YScGaN3 (Cm): finding the right biaxial strain in the (001) plane for a target mean nearest-neighbour distance

Here's the question. At what biaxial strain in the (001) plane does the mean nearest-neighbour distance of YScGaN3 (Cm) reach 2.1670 Å, within 0.0004 Å? We answer it with PBEsol calculations in VASP 6.6.1. Runs are possible at 0, +1.5, +3 and +4.5 %. That's the full list.

At 0 %, the result is 2.1489 Å. That's our starting point.

Our value is too low. Because stretching a crystal usually moves its atoms apart, the next step is +3 %. It gives 2.1671 Å.

That is inside the tolerance. We end the search after two runs.